Which of 10 crystals that contain zinc has a Young's modulus of 38 GPa, to within 6 GPa? To answer this, candidates are calculated one after another with SevenNet-l3i5 in SevenNet.

The mean nearest-neighbour distance of each candidate is known from earlier calculations and is listed below.

```
candidate     structure  mean nearest-neighbour distance (Å)
MgZn5O6            P31m                                 2.00
Zn2Al2GaInO8       C2/m                                 1.97
ZnGeN2              R3m                                 1.89
La2ZnSiO6        P4/mmm                                 2.01
MgZn5O6              Cm                                 2.00
MgZnGeSnO6           R3                                 1.97
Zn5HgTe6           P3m1                                 2.69
Zn4TeSe3           P3m1                                 2.51
ZnPb5Se2S4         C2/m                                 2.71
Zn2SiGeAs4         Ama2                                 2.40
```

For crystals that contain zinc, earlier results indicate that the Young's modulus is mostly lower where the mean nearest-neighbour distance is larger. This trend is used to choose the next candidate.

Zn5HgTe6 is calculated first. Its Young's modulus is 46 GPa. The value is above the target. A larger mean nearest-neighbour distance is therefore sought, and ZnPb5Se2S4 (2.71 Å) is calculated next, giving 35 GPa. Accordingly, this is the crystal sought, and the search is concluded.